# Setting the strain along [0001] under uniaxial stress for a given volume per atom of Al2InSb3 (P3m1)

It is to be determined at which strain along [0001] under uniaxial stress a volume per atom of 30.930 Å³ ± 0.010 Å³ is obtained for Al2InSb3 (P3m1). PBEsol calculations are run in VASP 6.6.1 for this. The runs are restricted to -0.5, 0, +0.5 and +1 %.

The search is started at 0 %, where 31.011 Å³ results. Because stretching a crystal usually gives it more volume, a value that is too high indicates on which side the next setting should lie. The setting -0.5 % was taken and yielded 30.928 Å³. This result is accepted, as it falls within the tolerance of the target. The search required two runs.